At which biaxial strain in the (010) plane does the volume per atom of SnO (Pmn2_1) reach 18.719 Å³? We allow a tolerance of 0.040 Å³ and find the answer with rVV10 calculations in VASP. The settings available to us are limited to -3, -2, -1 and 0 %, so the search has to stay within these values.

The first run, at 0 %, gives 19.591 Å³. The value so far is too high. We know that stretching a crystal usually gives it more volume, so the next setting should lie on the side this points to. We try -1 %, which gives 19.302 Å³. A linear estimate from the last two runs puts the target at about -3.0 %. The nearest setting we can use is -3 %, which gives 18.720 Å³. Because this is within the tolerance, the search is finished after three runs.